Task: find the strain along the line at right angles to a shortest lattice vector under uniaxial stress at which GaTe (single layer) has a band gap of 1.38 eV (tolerance 0.01 eV). Method: PW91, in FLEUR MaX-R8.1. Before these calculations, the structures had been relaxed with PBEsol. Given: calculations can be carried out at 0, +1, +2 and +3 % and at no intermediate or further setting.

Starting at 0 %: 1.55 eV. Since the first run already sat at an end of the range and came out too high, every remaining candidate lies on one side of it. Next: +2 %. Result: 1.44 eV.

By a straight line through the last two points, the target lies at about +3.1 %. Next run at +3 %, the nearest possible setting, gives 1.38 eV. That meets the target of 1.38 eV within the tolerance, so no further run is needed.